## Searching crystals of three elements for a wanted minimum direct gap

Which crystal should we pick? The candidates are 10 crystals of three elements. The goal is a minimum direct gap of 2.53 eV, within 0.08 eV. We compute the minimum direct gap of each candidate separately, with LDA in GPAW. Before these calculations, each structure was relaxed with PBEsol. To guide the choice, we use the mean atomic mass. It is known for all candidates, as listed below.

| candidate | mean atomic mass (u) |
|---|---|
| HfTiO4 (P2/c) | 48.4 |
| ZnPbS2 (Cm) | 84.2 |
| CaSnO3 (cubic perovskite) | 41.4 |
| Ca3SbP (Pmm2) | 54.6 |
| Li2PdH4 (I4/mmm) | 17.8 |
| CaSO4 (Cmcm) | 22.7 |
| TiNiSi (half-Heusler) | 44.9 |
| TaNbO5 (I4mm) | 50.6 |
| Rb4HgP2 (R-3m) | 86.3 |
| Ga3As2P (Pmm2) | 65.0 |

We can use a trend seen in crystals of three elements. Those with a higher mean atomic mass mostly have a smaller minimum direct gap.

1. We begin with Ga3As2P. Its calculated minimum direct gap is 0.73 eV.
2. With the result below the target, the search moved to CaSnO3, whose mean atomic mass is lower at 41.4 u, and obtained 2.66 eV.
3. Draw a straight line through the last two results. It puts the target at a mean atomic mass of about 43.0 u. Of the candidates left, TiNiSi comes nearest, at 44.9 u. It gives 1.25 eV.

After three runs, the search stops here. The results so far and the search rule point to a mean atomic mass between 41.4 u and 44.9 u. None of the untried candidates has a value in that range. The closest result was that of CaSnO3, at 2.66 eV.